The question here is at which pressure the density of In2NiAg (P3m1) reaches 9.87 g/cm³, within 0.07 g/cm³. We answer it with PBEsol calculations in VASP. Only the settings 0, 4, 8, 12 and 16 GPa were available for the runs.

We begin at 0 GPa, which yields 8.84 g/cm³. Because pressure raises the density, a result that is too low tells us which side of the range to try next. We therefore choose 4 GPa and obtain 9.26 g/cm³. Drawing a straight line through the two most recent points gives roughly 9.8 GPa for the target. The closest setting we can use is 8 GPa, and it yields 9.61 g/cm³. Based on a linear estimate through the last two runs, the target should lie at about 11.0 GPa. At 12 GPa, the nearest available setting, the result is 9.91 g/cm³. With 9.91 g/cm³ at 12 GPa, the target of 9.87 g/cm³ is reached within the tolerance after four runs.